This search looks for a formation energy of -1.345 eV/atom, within 0.050 eV/atom, among 10 crystals that contain niobium. Each candidate is calculated in turn, using PBEsol in VASP. For each candidate, the mean nearest-neighbour distance is known from earlier calculations. The table shows these values.

```
candidate,structure,mean nearest-neighbour distance (Å)
TaNbSi2,Heusler,2.7068
NbAl2,P6/mmm,2.6466
TaNb3VN5,Cm,2.1506
NbPdGe,P4/nmm,2.5825
Ba3Nb4Pb3S16,C2/m,2.4187
Lu3NbO7,Cmcm,2.0593
Ta2NbN3,P3,2.0768
NbIr3,Cu3Au type,2.7452
Nb2CrCN2,Imm2,2.1043
Ti2Ta4NbVB8,C2/m,2.2322
```

Among crystals that contain niobium, a larger mean nearest-neighbour distance mostly goes with a higher formation energy. Earlier results show this, and the search uses it. The search begins with Ba3Nb4Pb3S16, which gives -1.031 eV/atom. This is too high. So a crystal with a smaller mean nearest-neighbour distance is next: Ti2Ta4NbVB8, with 2.2322 Å. It gives -0.572 eV/atom. The result for Ti2Ta4NbVB8 moved away from the target, against the rule of thumb. So mean nearest-neighbour distance is not all that counts. The search goes on. Since the value is too high, we choose Lu3NbO7, whose mean nearest-neighbour distance is smaller, at 2.0593 Å. Its result is -3.365 eV/atom. By a straight line through the last two points, the target lies at a mean nearest-neighbour distance near 2.1843 Å. We pick TaNb3VN5, with 2.1506 Å. It gives -1.351 eV/atom. This is the one that was looked for. The search stops after four runs.